I want to find which of the 8 crystals of space group R-3c reaches a minimum direct gap of 4.425 eV, within 0.100 eV. To answer this I calculate one candidate at a time with r2SCAN+D3(BJ) in the unnamed plane-wave code. The candidates and their formation energies, taken from earlier calculations, are listed below.

| candidate | formation energy (eV/atom) |
|---|---|
| Sr3LiNbO6 | -3.0627 |
| LiNbO3 | -2.7873 |
| Sr3LiSbO6 | -2.6833 |
| Mg3N2 | -0.9276 |
| LiTaO3 | -2.9534 |
| Sr3LiTaO6 | -3.1326 |
| Al2O3 | -3.3552 |
| Rh2O3 | -0.8907 |

Earlier results for crystals of space group R-3c show that those with a higher formation energy mostly have a smaller minimum direct gap. This relation guides the choice among the candidates. I began with Al2O3. Its minimum direct gap comes out as 7.244 eV. The value lies above the target, which points to a higher formation energy. The next candidate is Sr3LiSbO6, with -2.6833 eV/atom, and it yields 4.492 eV. That settles it: Sr3LiSbO6 gives 4.492 eV, which meets the target. Total: two runs.